### Finding the strain along [111] under uniaxial stress at which Si3SnC4 (P-43m) reaches a target mean nearest-neighbour distance

At which strain along [111] under uniaxial stress does the mean nearest-neighbour distance of Si3SnC4 (P-43m) come to 1.9176 Å, within 0.0020 Å? This was determined from MACE-MPA-0 calculations in MACE 0.3.16. Only the settings -3.6, -2.4, -1.2 and 0 % are accessible in the present set of runs.

Our initial setting of 0 % gives 1.9501 Å. At this stage the result was too high. It is known that stretching a crystal usually moves its atoms apart, so −2.4 % was chosen next, giving 1.9284 Å. Linear estimation from the last two results places the target near −3.6 %, so we ran −3.6 %, which yields 1.9185 Å. The result agrees with the target of 1.9176 Å within the tolerance, so the search stopped here.